Among 11 crystals of space group I-4m2, a crystal is sought whose band gap is 0.62 eV ± 0.10 eV. Candidates are calculated one by one with revPBE in GPAW. Crystal structures were relaxed beforehand with PBEsol. The following table gives the known mean atomic mass of all candidates.

| candidate | mean atomic mass (u) |
|---|---|
| Mg2HgTe3 | 105.33 |
| HfTiO4 | 48.39 |
| BaCaCu4O4 | 49.56 |
| Zr2TiSiO8 | 32.20 |
| TiSiSn2O8 | 36.78 |
| MgZn2S3 | 41.87 |
| Zn2HgTe3 | 119.02 |
| YFeCoB2 | 45.06 |
| Hf2TiSiO8 | 46.74 |
| ZrHfGe2O8 | 45.25 |
| BaCu4PbO4 | 66.27 |

The choice is guided by earlier results for crystals of space group I-4m2, in which a higher mean atomic mass was mostly accompanied by a smaller band gap.

Run 1: Zr2TiSiO8, 3.51 eV. The result exceeds the target. The next candidate has a higher mean atomic mass: Mg2HgTe3 (105.33 u), giving 1.16 eV. Too high. Next: Zn2HgTe3, with a higher mean atomic mass (119.02 u). Result: 0.60 eV. This crystal is the one sought, and the search ends after three runs.